In this example we ask at which strain along [010] under uniaxial stress the mean nearest-neighbour distance of Ge2N2O (Imm2) reaches 1.806 Å, within 0.001 Å. We answer the question with calculations using PBE in Quantum ESPRESSO. In the present case, a calculation can be run at -3, -1.5, 0, +1.5 and +3 % only.

At 0 %, the calculated value is 1.808 Å.

The current value is too high. From physics we expect the following: stretching a crystal usually moves its atoms apart. Following this, we continue with -3 % and obtain 1.804 Å.

The last two runs define a straight line, which crosses the target at approximately -1.5 %. At the nearest available setting, -1.5 %, we obtain 1.806 Å.

The result meets the target of 1.806 Å within the tolerance, and no further runs are needed.